Target: an electron affinity of 4.75 eV ± 0.03 eV, among 10 films that contain phosphorus. Each electron affinity is calculated individually with PBE+D3(BJ) in GPAW. The geometries used here were relaxed with PBEsol in a separate step. The table lists the band gap of each candidate, taken from earlier calculations.

```
candidate        crystal structure    film  band gap (eV)
Al4AsP3(010)                    Cm   7.8 Å          1.295
Ga2PN(11-20)                  P3m1   5.3 Å          1.081
GaIn2P3(100)                 I-4m2   6.1 Å          0.417
Al5AsP4(100)                   I-4  13.1 Å          0.419
GaP(110)               zinc blende   3.9 Å          1.913
GaTlAsP(11-20)                 R3m   4.1 Å          1.231
Al3GaP4(010)                    Cm   9.6 Å          1.788
AlGa2P2N(11-20)               P3m1   7.3 Å          1.424
AlIn2P3(010)                  Imm2   6.1 Å          0.655
GaAlP2(11-20)                 P3m1   5.8 Å          1.159
```

For films that contain phosphorus, earlier results link a larger band gap to a smaller electron affinity in most cases. This trend guides which candidate is tried next.

Starting with GaP(110), we obtain an electron affinity of 3.58 eV. The result is below the target. We move to a smaller band gap and try GaIn2P3(100) (0.417 eV), which gives 4.74 eV. This is the crystal the search was looking for.